Using SevenNet-l3i5 in SevenNet 0.13.0, we calculate the density of 14 crystals of space group R3 one by one until a value of 6.67 g/cm³, within 0.10 g/cm³, is found.

The mean atomic mass of each candidate is already known and is listed in the table below.

<table>
<tr><th>candidate</th><th>mean atomic mass (u)</th></tr>
<tr><td>Al2Ga5BiO12</td><td>40</td></tr>
<tr><td>Li2ZrTeO6</td><td>33</td></tr>
<tr><td>Li2Nb2S3O3</td><td>34</td></tr>
<tr><td>ScTi2BiO6</td><td>45</td></tr>
<tr><td>Al3GaIn4O12</td><td>40</td></tr>
<tr><td>Sc2AlGaO6</td><td>28</td></tr>
<tr><td>CdSbO3</td><td>56</td></tr>
<tr><td>NaNb2HO6</td><td>31</td></tr>
<tr><td>KTa2HO6</td><td>50</td></tr>
<tr><td>Mg2GeSnO6</td><td>34</td></tr>
<tr><td>AlFeBi2O6</td><td>60</td></tr>
<tr><td>Li2PbTeO6</td><td>44</td></tr>
<tr><td>LaYScAlO6</td><td>40</td></tr>
<tr><td>ScHfTiCuO6</td><td>43</td></tr>
</table>

Earlier results for crystals of space group R3 show that those with a higher mean atomic mass mostly have a higher density. We use this to guide the choice among the candidates.

We begin with Li2PbTeO6, whose density comes out at 6.46 g/cm³.

To raise the value, the next candidate is ScTi2BiO6, with a higher mean atomic mass, namely 45 u. Its result is 6.21 g/cm³.

Contrary to the rule of thumb, ScTi2BiO6 takes us further from the target. The mean atomic mass evidently does not decide the matter alone, and we continue. We are below the target, so a crystal with a higher mean atomic mass comes next. For KTa2HO6, with 50 u, the value is 5.57 g/cm³.

Here the rule of thumb fails, since KTa2HO6 lies further from the target than before. Other factors besides the mean atomic mass play a part, and the search continues. Since the value is too low, we choose AlFeBi2O6, which has a higher mean atomic mass of 60 u. The calculation yields 8.18 g/cm³.

Drawing a straight line through the last two results, we expect the target near a mean atomic mass of 54 u. The closest remaining candidate is CdSbO3 (56 u), which yields 6.63 g/cm³.

Since the result falls within the tolerance, the search ends with this crystal.